### Tuning the Debye temperature of Ti (P6/mmm) by pressure

Task: find the pressure at which the Debye temperature of Ti (P6/mmm) reaches 446.2 K, within 1.0 K. Calculations with PET-OMAD-S in UPET 0.3.1 answer this. Permitted settings for the runs are 0, 3, 6 and 12 GPa. Intermediate values are not available.

A first calculation at 0 GPa yields 426.5 K. The opening run at the end of the available range fell short of the target. With one side excluded, 6 GPa is tried next. It gives 448.9 K.

The runs at 0 GPa and 6 GPa bracket the target. At 3 GPa, between them, the result is 443.9 K. Look at 3 GPa and 6 GPa. No other setting lies between them. The target of 446.2 K falls between their results. But both results miss the tolerance. So the search ends with 3 GPa as the closest, at 443.9 K. Drawing a straight line between the two results gives about 4.4 GPa.